Finding the pressure that gives H4C8N (P-1) the wanted effective electron mass

The task is to find the pressure at which the effective electron mass of H4C8N (P-1) reaches 1.8 mₑ, within 0.1 mₑ. We answer this with HSE06+D3 calculations in VASP. Runs can only be done at the following settings: 0, 1, 2, 3 and 4 GPa.

Our starting point is 0 GPa, with a result of 2.2 mₑ. The first run used the setting at one end of the range, and its result was already too high. That leaves only the settings on one side, so the next run uses 2 GPa, which gives 1.6 mₑ. The linear estimate from the last two runs is about 1.3 GPa. At 1 GPa, the nearest available setting, we get 1.9 mₑ. The result lies within the tolerance, which completes the search.